To find the pressure that brings the density of MgGaAgPt (F-43m) to 10.98 g/cm³ (within 0.03 g/cm³), I ran a series of PBEsol calculations with Quantum ESPRESSO 7.5. For this one, runs can be done at 0, 2, 4 and 8 GPa and nowhere in between.

Starting at 0 GPa, the run gives 10.38 g/cm³. The value so far is too low. Since pressure raises the density, the next setting to try is 4 GPa, and that gives 10.69 g/cm³.

Fitting a straight line to the last two runs suggests 7.7 GPa. The closest setting on offer is 8 GPa, and the result is 10.97 g/cm³. That is within the tolerance, so the search stops here.